This report covers a search among 16 films with (0001) faces for a work function of 4.03 eV within 0.07 eV. Each candidate is calculated separately with PBE in VASP. Starting point: mean nearest-neighbour distance per candidate, from earlier calculations.

```
candidate       crystal structure                    film  mean nearest-neighbour distance (Å)
Ag(0001)                 P6_3/mmc                  11.9 Å                                 2.92
Fe3Co2(0001)                 R-3m                   4.1 Å                                 2.30
Fe4Co(0001)                  R-3m                   8.2 Å                                 2.37
AlCo2Si2(0001)              P-3m1                  13.9 Å                                 2.31
Gd(0001)                      hcp                   5.8 Å                                 3.41
CrMo2Sn6(0001)                  –  7 Å, Mo at the surface                                 2.83
Tl(0001)                      hcp                  11.1 Å                                 3.39
MoSi2(0001)                P6_222                  11.0 Å                                 2.51
Sc3Cd(0001)              P6_3/mmc                  15.6 Å                                 3.14
Sm(0001)                      hcp                   6.1 Å                                 3.68
ReTc(0001)                      –  9 Å, Re at the surface                                 2.62
Zr(0001)                      hcp                   5.2 Å                                 2.96
MnZn3(0001)              P6_3/mmc                   6.5 Å                                 2.72
VSi2(0001)                 P6_222                   6.4 Å                                 2.49
Cu(0001)                 P6_3/mmc                  14.7 Å                                 2.56
Rh3Mo(0001)              P6_3/mmc                   6.6 Å                                 2.64
```

In earlier results for films with (0001) faces, mean nearest-neighbour distances and work functions mostly moved in opposite directions: a larger mean nearest-neighbour distance, a smaller work function. This trend guides the selection here. The first candidate is Gd(0001). Its work function comes out as 3.36 eV. Below target. The next candidate, Zr(0001), has a smaller mean nearest-neighbour distance of 2.96 Å and returns 4.05 eV. The search ends here with this crystal. Total: two runs.